The question is which of 16 crystals of space group C2/m has a longitudinal speed of sound of 2.51 km/s, within 0.20 km/s. We calculate the longitudinal speed of sound with SevenNet-0 in SevenNet, one candidate at a time.

Previous calculations supply the mean nearest-neighbour distance of each candidate. They are summarised in the following table.

```
candidate	mean nearest-neighbour distance (Å)
WMo3N4	2.17
Li3AlGa2O6	2.00
Sr2ZrHfO6	2.18
Mg5Cu2O7	2.11
Hf2Te2SeS	2.70
Co3NiCu2	2.48
HfZn3AlGa2	2.80
Zn4Te2SeS	2.70
Sc6InBiN8	2.24
ZrHf5N6	2.25
Y2Sc4Al3InN10	2.16
Zr2Hf2NbN5	2.22
TaNb3C2N2	2.20
Li4HgGeO4	1.94
Ta3Nb2C5	2.23
Na6I5Cl	3.08
```

Among crystals of space group C2/m, a larger mean nearest-neighbour distance has mostly gone together with a lower longitudinal speed of sound in earlier results. That trend helps decide which candidate to try next. For the first candidate, HfZn3AlGa2, the result is 4.09 km/s. That is too high, so the next candidate should have a larger mean nearest-neighbour distance. We chose Na6I5Cl, whose mean nearest-neighbour distance is 3.08 Å, and it gives 2.69 km/s. That matches the target of 2.51 km/s within the tolerance, and the search ends after two runs.